## The longitudinal speed of sound across crystals that contain niobium and the search for a match

Using PBEsol in the unnamed code, we went through 13 crystals that contain niobium one candidate at a time, looking for one with a longitudinal speed of sound of 6.33 km/s, within 0.20 km/s.

The volume per atom of each candidate is known from earlier calculations and is listed below.

<table>
<tr><th>candidate</th><th>volume per atom (Å³)</th></tr>
<tr><td>Zr2NbC2N (P-3m1)</td><td>11.831</td></tr>
<tr><td>Ti7NbC4 (R3m)</td><td>13.120</td></tr>
<tr><td>Nb2N3 (P-3m1)</td><td>10.266</td></tr>
<tr><td>TaNbSi2 (Immm)</td><td>15.399</td></tr>
<tr><td>ZrNbCN (P3m1)</td><td>11.404</td></tr>
<tr><td>NbAlO4 (Pbcn)</td><td>10.021</td></tr>
<tr><td>Nb2Se5 (Pmmn)</td><td>29.135</td></tr>
<tr><td>NbMo3 (Fm-3m)</td><td>15.796</td></tr>
<tr><td>NbAg4 (I4/m)</td><td>16.738</td></tr>
<tr><td>SrNbO3 (cubic perovskite)</td><td>12.973</td></tr>
<tr><td>NbO2 (C2/m)</td><td>13.329</td></tr>
<tr><td>ZrTiNb2N4 (I-4m2)</td><td>10.556</td></tr>
<tr><td>Ti2NbRu3 (P4/mmm)</td><td>14.551</td></tr>
</table>

We are guided by earlier results for crystals that contain niobium, in which a larger volume per atom mostly came with a lower longitudinal speed of sound. First in line is Nb2Se5. Its longitudinal speed of sound is 2.73 km/s. This is too low, so we turn to a crystal with a smaller volume per atom: NbAg4, whose volume per atom is 16.738 Å³. It gives 4.30 km/s. To bring the result up, we pick a crystal with a smaller volume per atom, namely ZrNbCN (11.404 Å³), and obtain 8.06 km/s. From a linear estimate based on the last two results, the target corresponds to a volume per atom near 13.858 Å³. The closest remaining candidate is NbO2 (13.329 Å³), which yields 6.80 km/s. The last two results, joined by a straight line, suggest a volume per atom of about 14.047 Å³. Among the remaining crystals, Ti2NbRu3 with 14.551 Å³ is closest. Its result is 6.35 km/s. The result falls within the tolerance, so this is the crystal the search was after.